# Looking among crystals of space group I-4 that contain sulfur for a given lattice parameter a

We want to find, among 11 crystals of space group I-4 that contain sulfur, a crystal whose lattice parameter a is 5.340 Å, allowing 0.020 Å. The lattice parameter a is calculated for one candidate after another with PET-OMat-S in UPET 0.3.1.

The following table shows the mean atomic mass, which is known for every candidate.

| candidate | mean atomic mass (u) |
|---|---|
| In2HgS4 | 79.78 |
| AlTlAg2S4 | 71.92 |
| MgSO4 | 20.06 |
| GaInAg2S4 | 66.07 |
| AlGaCu2S4 | 44.00 |
| MnGa2S4 | 46.09 |
| Ga4Si2SeS | 55.76 |
| LiIn2AgS4 | 59.09 |
| ZrZnCu2S4 | 51.49 |
| AlGaAg2S4 | 55.09 |
| AlGaAu2S4 | 77.36 |

In earlier results for crystals of space group I-4 that contain sulfur, the mean atomic mass and the lattice parameter a mostly rise together: a higher mean atomic mass tends to come with a larger lattice parameter a. This informs which candidate we take.

Our first choice is GaInAg2S4. The result is 5.857 Å.

The result exceeds the target. Next comes MgSO4, with a lower mean atomic mass of 20.06 u, and it gives 5.295 Å.

Too low. The next candidate, AlGaCu2S4, has a higher mean atomic mass of 44.00 u and gives 5.353 Å.

With this crystal the target of 5.340 Å is met, and the search ends after three runs.